This study seeks the pressure that brings the mean nearest-neighbour distance of LaYCr2O6 (R3) to 2.0383 Å, within 0.0010 Å, by means of PBE calculations with GPAW. The available runs are restricted to settings of 0, 2.5, 5 and 7.5 GPa.

At 0 GPa, the first result is 2.0486 Å. The current value is too high. As pressure usually brings the atoms closer together, the appropriate next setting is 5 GPa, for which the calculation returned 2.0293 Å. A linear estimate from the last two runs gives about 2.7 GPa. The nearest setting that can be used is 2.5 GPa, yielding 2.0386 Å. This falls within the tolerance, and the search is accordingly concluded.

A summary of all runs, arranged in the order in which they were made, is provided below.

| pressure (GPa) | mean nearest-neighbour distance (Å) |
|---|---|
| 0 | 2.0486 |
| 5 | 2.0293 |
| 2.5 | 2.0386 |